Calculations with MACE-MPA-0, run in MACE 0.3.16, were used to find the biaxial strain in the (10-10) plane that brings the volume per atom of SiC (P6_3mc) to 10.703 Å³, allowing a deviation of 0.020 Å³. Calculations for this entry are available only at -0.5, 0, +0.5 and +1 %.

The search begins at +1 %, where the result is 10.747 Å³. So far the result is too high. It is known that stretching a crystal usually gives it more volume, so 0 % is the natural next step, and it gives 10.581 Å³. By a linear estimate from the last two runs, the target should lie near +0.73 %. Using the closest available setting, +0.5 %, gives 10.664 Å³. This search does not end in a match. The results for the neighbouring settings +0.5 % and +1 % lie on either side of the target of 10.703 Å³, each outside the tolerance. The nearer is +0.5 % at 10.664 Å³. By linear interpolation, the target corresponds to about +0.73 %.